The mean nearest-neighbour distance of Nb2CN (P4/nmm) is to be brought to 2.166 Å, within 0.002 Å, by choice of the strain along [001] under uniaxial stress. Runs at several settings are calculated with r2SCAN in VASP 6.6.1. The runs are restricted to -2.4, -1.6, -0.8 and 0 %.

The first run is made at 0 %, and 2.205 Å is obtained. It is known that stretching a crystal usually moves its atoms apart. With the current value too high, the search was therefore moved to -1.6 %, which gave 2.184 Å. The last two runs are joined by a straight line, which meets the target at about -2.97 %. The nearest setting, -2.4 %, gives 2.167 Å. This result is accepted, as it falls within the tolerance of the target. The search required three runs.